### Searching crystals of three elements for a target formation energy

The target is a formation energy of -2.519 eV/atom, within 0.100 eV/atom, and the candidates are 11 crystals of three elements. Calculations with r2SCAN in the unnamed code are run for one candidate after another. For each candidate, the mean nearest-neighbour distance is already known from previous calculations and is listed below.

```
candidate,mean nearest-neighbour distance (Å)
NbBiSe4 (Cmmm),2.6216
Fe3OsB8 (Amm2),1.8749
MnCoF6 (R-3),1.8419
AlSbAs2 (P-4m2),2.5519
CoRu5Sn6 (C2/m),2.6629
LaYO3 (R32),2.3095
SiGe3Sn2 (Cmc2_1),2.4797
KSnSb (P6_3mc),3.1300
TaNb2Bi3 (Cm),2.8709
Sc3AlN4 (Pm-3m),2.2060
Ti2Nb4C3 (P-3m1),2.1697
```

In earlier results for crystals of three elements, the formation energy mostly rises with the mean nearest-neighbour distance, so that a larger mean nearest-neighbour distance goes with a higher formation energy. The candidates are chosen accordingly.

The first calculation is for Fe3OsB8. Its formation energy comes out as -0.133 eV/atom. The last result exceeds the target, so MnCoF6 is calculated next, with a smaller mean nearest-neighbour distance of 1.8419 Å. It gives -2.546 eV/atom. This crystal is the one that was looked for, so the search ends here.